Search among 13 films that contain cobalt for a maximum atomic spin moment of 1.88 μB (tolerance 0.07 μB). Each candidate run separately, LDA in GPAW.

From earlier calculations, density of states near the Fermi level is already available for each candidate:

```
candidate        crystal structure                     film  DOS within 0.2 eV of the Fermi level (states/eV per atom)
MnCo2Si(110)               Heusler                    5.8 Å                                                        0.8
Co4Cu(001)                    Immm                   12.2 Å                                                        1.1
CoPd(10-10)                  P-3m1                    6.8 Å                                                        1.2
Fe3CoNiPd(010)                Amm2                    3.6 Å                                                        1.2
MnCoSi(010)                   Pnma                    7.1 Å                                                        0.8
FeCoRuSi(110)                F-43m                    4.0 Å                                                        0.9
CoNi2CuPt2(001)                  –  12 Å, Co at the surface                                                        1.4
Co3Cu2(001)                   Immm                    6.1 Å                                                        1.4
CoRh(100)                     Pmmn                    5.2 Å                                                        1.6
In2CoNi(110)                P4/mmm                    4.3 Å                                                        1.3
CoRu3(10-10)                     –   9 Å, Co at the surface                                                        1.3
Co2Pd(11-20)             CdI2 type                    6.4 Å                                                        1.1
FeCo2Pt(010)                  C2/m                    5.2 Å                                                        1.2
```

Among films that contain cobalt, those with a higher density of states near the Fermi level have mostly had a smaller maximum atomic spin moment in earlier results, so the search uses density of states near the Fermi level as a guide.

Start with Co3Cu2(001): 1.69 μB. Below target, so lower density of states near the Fermi level next: In2CoNi(110), density of states near the Fermi level 1.3 states/eV per atom, gives 0.97 μB. In2CoNi(110) moved the result away from the target, against the rule of thumb. Density of states near the Fermi level does not decide alone. Search continues. To bring the result up, FeCoRuSi(110) is calculated next, with a lower density of states near the Fermi level of 0.9 states/eV per atom. It gives 2.61 μB. Too high, so the search moves to a higher density of states near the Fermi level. CoPd(10-10), with 1.2 states/eV per atom, gives 1.86 μB. This crystal fits. No further candidates checked.